Sought here is the share of S replaced by Se at which Mg2GaAgS4 (Pmn2_1) attains a volume per atom of 23.603 Å³, within 0.080 Å³, as calculated with r2SCAN in VASP. At present, runs can be set up at 0, 37.5, 50, 87.5 and 100 % only.

With the first setting, 87.5 %, the value is 25.138 Å³. Too high so far. A single run cannot show the direction, so the next run is at 50 %, which gives 23.773 Å³. Since the last step did not go far enough, 37.5 % is tried next, giving 23.362 Å³. No setting reaches the target. The results for the neighbouring settings 37.5 % and 50 % lie on either side of 23.603 Å³, but neither is within the tolerance. Closest is 50 %, at 23.773 Å³. A straight line between the two results crosses 23.603 Å³ at about 45 %.

In the table that follows, each run is given in the order in which it was performed.

```
share replaced (%)	volume per atom (Å³)
87.5	25.138
50	23.773
37.5	23.362
```